Screening crystals of space group R-3m that contain tungsten for a prescribed density of states near the Fermi level

Among 13 crystals of space group R-3m that contain tungsten, one is to be found whose density of states near the Fermi level equals 0.63 states/eV per atom within a tolerance of 0.04 states/eV per atom. The candidates are calculated one after another, with PBE in CP2K 2026.2. The mean nearest-neighbour distance of each candidate is known from earlier calculations and is listed in the table below.

```json
[
  {"candidate": "WMo3", "mean nearest-neighbour distance (Å)": 2.7365},
  {"candidate": "Nb3W", "mean nearest-neighbour distance (Å)": 2.8274},
  {"candidate": "NaWO2", "mean nearest-neighbour distance (Å)": 2.1933},
  {"candidate": "W2N", "mean nearest-neighbour distance (Å)": 2.1664},
  {"candidate": "Ta2Nb2WC5", "mean nearest-neighbour distance (Å)": 2.2157},
  {"candidate": "Hf4WC5", "mean nearest-neighbour distance (Å)": 2.2661},
  {"candidate": "CuW", "mean nearest-neighbour distance (Å)": 2.7037},
  {"candidate": "Ti3W", "mean nearest-neighbour distance (Å)": 2.7780},
  {"candidate": "ZrWN2", "mean nearest-neighbour distance (Å)": 2.2049},
  {"candidate": "TaW4", "mean nearest-neighbour distance (Å)": 2.7535},
  {"candidate": "Ta2Nb2WSi5", "mean nearest-neighbour distance (Å)": 2.5458},
  {"candidate": "Zr4WC5", "mean nearest-neighbour distance (Å)": 2.2940},
  {"candidate": "LiWO2", "mean nearest-neighbour distance (Å)": 2.0924}
]
```

Earlier results for crystals of space group R-3m that contain tungsten show a tendency for a larger mean nearest-neighbour distance to go with a higher density of states near the Fermi level, and this tendency guides the search.

1. The first candidate chosen is NaWO2. Its density of states near the Fermi level is calculated as 0.23 states/eV per atom.
2. The value lies below the target. A candidate with a larger mean nearest-neighbour distance is therefore needed, and Ta2Nb2WSi5, with 2.5458 Å, is calculated, giving 0.64 states/eV per atom.

This result is within the tolerance of the target, so the search among the crystals is complete.